A survey of crystals that contain gallium for a target formation energy

There are 13 crystals that contain gallium to choose from, and the aim is a formation energy of −0.5757 eV/atom, within 0.0100 eV/atom. Each candidate's formation energy is computed separately at the LDA level in SIESTA 5.4.2.

For each candidate the mean nearest-neighbour distance has been computed before, and the results are set out here.

| candidate | structure | mean nearest-neighbour distance (Å) |
|---|---|---|
| Ga2In4As3P3 | Cm | 2.467 |
| Ga2InAs3 | P3m1 | 2.469 |
| Ga3As2N | Cmc2_1 | 2.120 |
| GaInN2 | Pm | 1.992 |
| AlGa2As2P | I-4m2 | 2.403 |
| GaTlTeSe | R3m | 2.642 |
| Mg2GaNi3 | R-3m | 2.485 |
| GaIn2Te4 | P3m1 | 2.778 |
| GaIn6As7 | R3 | 2.561 |
| GaAlP2 | R3m | 2.354 |
| GaSe | P-6m2 | 2.438 |
| Al2GaIn4As7 | R3m | 2.516 |
| AlGa2SbP2 | P3m1 | 2.393 |

In earlier results for crystals that contain gallium, the mean nearest-neighbour distances and formation energies have mostly risen together, a larger mean nearest-neighbour distance usually meaning a higher formation energy. The selection follows this pattern.

For AlGa2SbP2, the first crystal calculated, the formation energy is −0.2966 eV/atom. As the result exceeds the target, the next candidate should have a smaller mean nearest-neighbour distance. GaInN2, with 1.992 Å, yields −0.5769 eV/atom. This is the crystal that was sought, and the search ends after two runs.